### The density of SiGe (Cm) as a function of strain along [100] under uniaxial stress: locating the target

The question for SiGe (Cm) is at which strain along [100] under uniaxial stress its density reaches 3.89 g/cm³, within 0.01 g/cm³. We are answering it with PBEsol calculations in CP2K. Only -3, -1.5, 0, +1.5 and +3 % are open to us as settings for the runs.

The first run, at 0 %, gives 3.83 g/cm³.
So far the result is too low. Since stretching a crystal usually lowers its density, we moved to -1.5 % next, and that gave 3.86 g/cm³.
A linear estimate from the last two runs points to about -3.0 %. The nearest available setting is -3 %, and it gives 3.89 g/cm³.
That is within the tolerance, so the search ends here after three runs.

Below is the complete list of runs, kept in the order they were made.

| strain (%) | density (g/cm³) |
|---|---|
| 0 | 3.83 |
| -1.5 | 3.86 |
| -3 | 3.89 |